### Share of In replaced by Al as a handle on the band gap of In2O3 (Pbcn)

So, for In2O3 (Pbcn), we're looking for the share of In replaced by Al where the band gap comes out at 0.68 eV, within 0.20 eV. Each run is a PBE calculation in VASP. Here the choice is fixed in advance: a run is possible at 0, 37.5, 62.5, 75 and 100 % and at no other setting.

Our first run is at 75 %, and it returns 3.30 eV. That's too high, and from one run we can't tell which way to move, so the next run is at 62.5 %. It gives 2.67 eV. Put a straight line through the last two results and it crosses the target around 23 %. The closest setting on offer is 37.5 %, which gives 1.70 eV. From a linear estimate based on the last two runs, the target should be near 11 %, so the next run is at 0 %, the nearest available, giving 0.74 eV. So we are within the tolerance of the target and can stop here.